Which biaxial strain in the (001) plane brings the density of ZrHfPb2O6 (Pmm2) to 8.789 g/cm³, within 0.020 g/cm³, was established by successive r2SCAN calculations with VASP 6.6.1. Only the settings -2, -1, 0, +1 and +2 % can be examined, as the runs are restricted to these values.

The value obtained at 0 %, the starting point, is 9.004 g/cm³. Because stretching a crystal usually lowers its density, a result that is too high points to the side of the range where +2 % lies, and the run at that setting gave 8.796 g/cm³. That result falls within the tolerance, which brought the search to an end.